The question is which of 8 crystals of space group Pm reaches a maximum atomic spin moment of 0.29 μB, within 0.03 μB. I compute the candidates one by one with PBEsol in the unnamed plane-wave code.

For each candidate, the density of states at the Fermi level is available from earlier calculations:

```
candidate   DOS at the Fermi level (states/eV per atom)
V2Pd3PtGe2                                          0.8
FePd3B4                                             0.4
CdCo3O4                                             0.8
FeNi3B4                                             0.4
Ba2VBiO6                                            0.2
FePt3B4                                             0.4
FeCo3B4                                             0.4
Ba2VSbO6                                            0.2
```

Earlier results for crystals of space group Pm show that those with a higher density of states at the Fermi level mostly have a larger maximum atomic spin moment. I used this to choose among the candidates. V2Pd3PtGe2 comes first, and its maximum atomic spin moment is 1.18 μB. Since the value is above the target, I choose FePd3B4, whose density of states at the Fermi level is lower at 0.4 states/eV per atom. Its result is 1.04 μB. The result is too high. I move to a lower density of states at the Fermi level and try Ba2VBiO6 (0.2 states/eV per atom), which gives 0.30 μB. With this result, the search is complete. This is the crystal I was after.